Our goal was a volume per atom of 14.67 Å³, within 0.02 Å³, for K2Hf2O5 (Pnna). The question was which biaxial strain in the (001) plane gave this, and we found out by calculation with PBEsol in VASP. We could only run calculations at -2.25, -1.5, -0.75 and 0 %, so we limited the search to these settings.

We started at 0 % and got 14.79 Å³.

We were too high at this stage. Since stretching a crystal usually gives it more volume, we moved to -1.5 %, on the side that should correct this. That run gave 14.58 Å³.

From the last two points, a straight line gave about -0.86 % for the target. The nearest available setting was -0.75 %. It gave 14.68 Å³.

That was close enough, and the search ended here.

The runs described so far are gathered in the following table, in the order in which they were done.

\begin{tabular}{lr}
\hline
strain (\%) & volume per atom (Å³) \\
\hline
0 & 14.79 \\
-1.5 & 14.58 \\
-0.75 & 14.68 \\
\hline
\end{tabular}